At which strain along [010] under uniaxial stress does the volume per atom of La2Al4Cu3Ag3 (Amm2) come to 18.66 Å³, within 0.01 Å³? Calculations with r2SCAN in VASP answer this. The settings that can be run are -1.6, -0.8, 0, +0.8 and +1.6 %, and nothing in between.

The first run, at 0 %, gives 18.54 Å³. So far the result is too low, and it is known that stretching a crystal usually gives it more volume. The search therefore continues with +0.8 % and obtains 18.61 Å³.

Taking a straight line through the last two points, the target falls at about +1.37 %. Running at the nearest setting, +1.6 %, gives 18.67 Å³. That is close enough to 18.66 Å³ to lie within the tolerance, so the search stops after three runs.

To summarise, the next table shows all of these runs in the order they were performed.

```json
[
  {"strain (%)": 0, "volume per atom (Å³)": 18.54},
  {"strain (%)": 0.8, "volume per atom (Å³)": 18.61},
  {"strain (%)": 1.6, "volume per atom (Å³)": 18.67}
]
```